Selecting from crystals that contain sulfur by band gap

Of 8 crystals that contain sulfur, the aim was to identify one with a band gap of 2.579 eV, to within 0.100 eV. The band gap was obtained with HSEsol in VASP, candidate by candidate. Prior to these calculations, PBE had been used to relax the crystal structures. The mean atomic mass of each candidate was already known and is listed in the following table.

```
candidate,structure,mean atomic mass (u)
ZrMoS2,Pmm2,63
ZnPbS2,R-3m,84
CdS,rock salt,72
In2TeS,Pmn2_1,97
PbSnS2,R-3m,98
SrPbS2O6,Pm,45
Hg6Te2SeS3,P31m,136
Zn2SeS,Cm,60
```

In selecting candidates, I relied on the trend found earlier for crystals that contain sulfur: those with a higher mean atomic mass mostly showed a smaller band gap.

The calculation for CdS, the first candidate, gave 1.077 eV. To bring the value up, the search moved to a lower mean atomic mass: SrPbS2O6, with 45 u, gave 4.767 eV. From the last two results, a straight line suggested a mean atomic mass of about 61 u. Among those left, Zn2SeS was nearest at 60 u, and its result was 2.553 eV. After three runs, Zn2SeS was found to meet the target with 2.553 eV.